Target density among crystals that contain sulfur

Task: find which of 13 crystals that contain sulfur has a density of 3.027 g/cm³, within 0.200 g/cm³. The density is calculated for one candidate at a time with PBEsol in GPAW 26.7.0. Known mean atomic mass for all candidates:

\begin{tabular}{lrr}
\hline
candidate & structure & mean atomic mass (u) \\
\hline
Mg4As2S & P3m1 & 39.9 \\
Ge6TeSe3S2 & P1 & 72.0 \\
Cu2Pt2Te3S & I4/mmm & 116.5 \\
AlInS3 & Cm & 47.6 \\
KMoS2 & P-1 & 49.8 \\
Pb4TeSe2S & Cm & 143.3 \\
Cu3PS4 & Pc & 43.7 \\
MnZnS2 & Cm & 46.1 \\
SiGeSn2S8 & Cmm2 & 49.6 \\
MgCo2S4 & spinel & 38.6 \\
Cd4TeS3 & Pm-3m & 84.2 \\
Ta3SbS10 & P4mm & 70.4 \\
WS2 & P2\_1/c & 82.7 \\
\hline
\end{tabular}

For crystals that contain sulfur, the density is mostly higher where the mean atomic mass is higher, according to earlier results. The next candidate is chosen on this basis. The search starts with Pb4TeSe2S, whose density comes out as 8.285 g/cm³. Too high. A candidate with a lower mean atomic mass is next, Ta3SbS10 (70.4 u), which gives 3.121 g/cm³. The search stops here, since this crystal matches 3.027 g/cm³.